### Finding the pressure that gives SnAu (NiAs type) a chosen density

The pressure is adjusted until the density of SnAu (NiAs type) lies within 0.07 g/cm³ of 12.74 g/cm³. Each run uses PBEsol as implemented in the unnamed code. Each calculation must use one of the settings -2, -1, 0, 0.3, 0.7, 1.5, 3, 5, 7.5 and 10 GPa. Settings outside this list are not available.

Starting at 1.5 GPa, the calculation returns 11.79 g/cm³. The last result was too low. The correction follows from the fact that pressure raises the density. The next run was made at 7.5 GPa. This gave 12.45 g/cm³.

A linear estimate puts the target at roughly 10.14 GPa. The nearest setting, 10 GPa, gives 12.69 g/cm³. The result meets the target of 12.74 g/cm³ within the tolerance. No further run is needed, and the search ends after three runs.